## A wanted density within a set of crystals that contain oxygen

Which of these 13 crystals that contain oxygen has a density of 7.6 g/cm³, within 0.1 g/cm³? We calculate the density with LDA in CP2K, one candidate at a time.

The mean atomic mass of all candidates is known beforehand and is given in the table.

| candidate | mean atomic mass (u) |
|---|---|
| Sn3PbO4 (Pmm2) | 78.4 |
| Al2O3 (R-3c) | 20.4 |
| MgAlGaO4 (R3m) | 26.4 |
| CaIn2O4 (spinel) | 47.7 |
| CuSn3O4 (P4mm) | 60.5 |
| CaTi2PbO6 (P4mm) | 43.9 |
| GaNO4 (I-4) | 24.6 |
| CaO (rock salt) | 28.0 |
| GeCO4 (F-43m) | 24.8 |
| AlGa3O6 (Cm) | 33.2 |
| ZrSiO4 (P2) | 30.6 |
| CdAgPO4 (Cmcm) | 45.0 |
| Sc2SeO2 (I4/mmm) | 40.2 |

The search is guided by a trend seen in earlier results for crystals that contain oxygen, where a higher mean atomic mass mostly goes with a higher density.

1. We begin with CaTi2PbO6, which gives 6.3 g/cm³.
2. Since we are below the target, we move to a higher mean atomic mass. The candidate is CuSn3O4 (60.5 u), and it gives 6.4 g/cm³.
3. That is too low, so we turn to a crystal with a higher mean atomic mass: Sn3PbO4, with 78.4 u. It gives 7.6 g/cm³.

This crystal is the one we were looking for, since its result lies within the tolerance of the target.